Target: a volume per atom of 25.21 Å³ for LaAgTeS (P2_1/c), within 0.05 Å³. The setting to vary is the biaxial strain in the (010) plane. All runs use PBE in VASP. Only -1.6, -0.8, 0, +0.8 and +1.6 % can be used. Other settings are not available for runs.

The opening run uses 0 %. It yields 25.66 Å³.

The value so far is too high. It is known that stretching a crystal usually gives it more volume. The next setting is therefore -1.6 %. It gives 25.20 Å³.

That is close enough to 25.21 Å³. No further runs are needed.